**Finding the biaxial strain in the (0001) plane that gives In2O3 (R-3c) a target minimum direct gap**

Target: a minimum direct gap of 2.542 eV ± 0.010 eV for In2O3 (R-3c). The setting varied is biaxial strain in the (0001) plane, and each run is an HSE06@PBE calculation in GPAW 26.7.0. Structures were taken as relaxed with PBEsol prior to the calculations reported here. The available settings are limited to -2, -1, 0, +1 and +2 %.

The search begins at 0 %, which yields 2.695 eV.

As the result exceeds the target and one run cannot indicate the way to go, a further calculation is done at -1 %, with a result of 2.753 eV.

A straight line through the last two runs reaches the target at about +2.6 %. The nearest available setting is +2 %, which gives 2.548 eV.

The value is accepted, being within the tolerance, and the search ends.

Below is a complete list of the runs described in this section, in chronological order.

```
strain (%)  minimum direct gap (eV)
0                             2.695
-1                            2.753
2                             2.548
```